For Ga8GeSnO16 (P-1), the question is at which biaxial strain in the (010) plane the band gap reaches 4.23 eV, within 0.01 eV. Calculations with HSE06@PBE in GPAW 26.7.0 answer it one run at a time. The atomic positions and cell shapes come from an earlier relaxation with r2SCAN, a different method from the one used for the values themselves. Only the following settings can be computed: -3, -2, -1 and 0 %.

We begin at 0 %, which gives 3.96 eV. The first run already used a setting at one end of the available range, and its result came out too low. That leaves only settings on one side to try, so the next run uses -2 %. It gives 4.15 eV. Following a straight line through the latest two runs leads to roughly -2.8 %. At -3 %, the closest setting, the value is 4.23 eV. This is close enough to the target of 4.23 eV, so the search stops after three runs.